## Finding the strain along [0001] under uniaxial stress at which SiGe3 (P-6m2) reaches a target volume per atom

Exercise: at which strain along [0001] under uniaxial stress does the volume per atom of SiGe3 (P-6m2) reach 21.67 Å³, within 0.03 Å³? Calculations with Tersoff in LAMMPS answer this. We may compute the crystal at -2, -1, 0, +1 and +2 % and at no other setting.

A first run at 0 % yields 21.94 Å³. So far the result is too high, and stretching a crystal usually gives it more volume. This points to -2 %, which gives 21.66 Å³. This is within the tolerance, and the search stops here, after two runs.